This section searches 12 crystals that contain tellurium for one with a band gap of 0.7 eV within 0.1 eV. Each candidate's band gap is calculated in turn with HSE06, using VASP. Note on method: the structures were relaxed with PBE ahead of, and independently of, the calculations reported here.

For each candidate, the mean atomic mass is available in advance, as follows.

| candidate | structure | mean atomic mass (u) |
|---|---|---|
| MnSnTe3 | R3 | 111.29 |
| Cs2TeI6 | Fm-3m | 128.31 |
| ZnCd2Te2Se | P3m1 | 104.06 |
| GeBi2Te3Se | Imm2 | 136.05 |
| V2Te3 | R-3 | 96.94 |
| Cd6TeSe2S3 | P31m | 88.02 |
| Ba6SiTeN2 | P-6m2 | 100.77 |
| TaNbTe8 | P422 | 129.47 |
| MgPb4Te2Se3 | R3m | 134.52 |
| Zn2TeS | R3m | 72.60 |
| MgZn2Te2Se | P3m1 | 81.54 |
| Mg5Te2S3 | I-4m2 | 47.29 |

In earlier work on crystals that contain tellurium, those with a higher mean atomic mass were mostly found to have a smaller band gap. Candidates are picked with this in mind. Cd6TeSe2S3 is taken first, and its band gap is 1.4 eV. This is too high, so a crystal with a higher mean atomic mass comes next: MnSnTe3, whose mean atomic mass is 111.29 u. It gives 0.0 eV. Linear estimate from the last two results: mean atomic mass about 99.66 u. Closest remaining candidate: Ba6SiTeN2, at 100.77 u. Result: 0.7 eV. That matches the target of 0.7 eV to within tolerance, so this crystal is the one sought, found after three runs.